The minimum direct gap of SiSn (Imm2) as a function of biaxial strain in the (001) plane: work so far

For SiSn (Imm2), the task is to tune the biaxial strain in the (001) plane until the minimum direct gap is 0.179 eV, within 0.006 eV. Each setting is calculated with HSEsol in VASP 6.6.1. The crystal structures were relaxed beforehand with PBEsol, a different method from the one used for these values. The setup allows runs at -1.2, 0, +1.2 and +2.4 % only, and nothing in between.

Our first calculation was done at 0 %. It gives 0.264 eV. The value is above the target. With only one point we cannot yet see the direction, so the next run was at -1.2 %, giving 0.302 eV. Drawing a straight line through the last two results puts the target at roughly +2.7 %. The next run was therefore at +2.4 %, the nearest available setting, and gives 0.181 eV. That meets the target of 0.179 eV within the tolerance, which ends the search after three runs.